Among 14 crystals of four elements, one with an elastic constant C33 of 81 GPa to within 10 GPa was sought. Candidates were calculated one at a time with MACE-MPA-0 in MACE.

The mean nearest-neighbour distance of each candidate, known from earlier calculations, is listed in the following table.

| candidate | structure | mean nearest-neighbour distance (Å) |
|---|---|---|
| Zr2HfTiN4 | P4mm | 2.19 |
| InAgAuPd3 | P3m1 | 2.79 |
| Ca4SbPO | I4mm | 2.59 |
| Ta2NbSiC2 | P-3m1 | 2.28 |
| ZnCuTeS | R3m | 2.37 |
| Gd4BiSbO4 | P4/mmm | 2.52 |
| FeMoBiP | P3m1 | 2.46 |
| YMn2Ge2C | P4/mmm | 2.27 |
| CoPtRu2Si8 | P4mm | 2.40 |
| LuBi2ClO4 | P4/mmm | 2.40 |
| TaNbWP3 | P3m1 | 2.47 |
| ZrMoCN | R3m | 2.22 |
| La2ScGaO6 | R-3 | 2.09 |
| BaSr2Sn3O9 | P-3m1 | 2.22 |

Among crystals of four elements, a larger mean nearest-neighbour distance has mostly gone with a lower elastic constant C33 in earlier results, and the choice of candidates follows this trend.

First in line is FeMoBiP, yielding 169 GPa. As the value is above the target, Ca4SbPO is chosen next for its larger mean nearest-neighbour distance of 2.59 Å, and it gives 90 GPa. The search thus ends with this crystal, which meets the target within the tolerance.